## Finding the strain along [100] under uniaxial stress at which OsSb2 (Pnnm) reaches a target band gap

The band gap of OsSb2 (Pnnm) should come to 0.552 eV, within 0.006 eV. Calculations in VASP with r2SCAN show at which strain along [100] under uniaxial stress this happens. Runs are possible only at -2, -1, 0, +1 and +2 %.

The first run, at +2 %, gives 0.434 eV.

The opening run takes an extreme setting. Its value comes out too low, so only the settings on one side stay in play. Next is 0 %, which gives 0.490 eV.

The last two runs, joined by a straight line, point to about -2.2 %. The next run, at -2 %, the nearest available setting, gives 0.550 eV.

This lies within the tolerance, so the search ends after three runs.